We look for the biaxial strain in the (0001) plane that brings the density of states near the Fermi level of TaMo (R-3m) to 0.856 states/eV per atom within 0.004 states/eV per atom, calculating with r2SCAN in GPAW 26.7.0. Within this protocol, a run can be made at each of 0, +1.5, +3 and +4.5 %, and at no setting outside this list.

Run 1 is made at 0 %. It gives 0.768 states/eV per atom. At the outer end of the range, the first run fell short of the target. This leaves one direction open, and the protocol continues with +1.5 %. The value obtained there is 0.787 states/eV per atom.

The change was in the right sense but too small. A run further along, at +3 %, returns 0.819 states/eV per atom. The last two runs, joined by a straight line, point to roughly +4.7 %. The closest setting that can be used is +4.5 %, and it yields 0.854 states/eV per atom. The result lies close enough to the target of 0.856 states/eV per atom, and the search stops after four runs.

The following table gathers the runs described so far, listed in the sequence in which they were performed.

\begin{tabular}{lr}
\hline
strain (\%) & DOS within 0.2 eV of the Fermi level (states/eV per atom) \\
\hline
0 & 0.768 \\
1.5 & 0.787 \\
3 & 0.819 \\
4.5 & 0.854 \\
\hline
\end{tabular}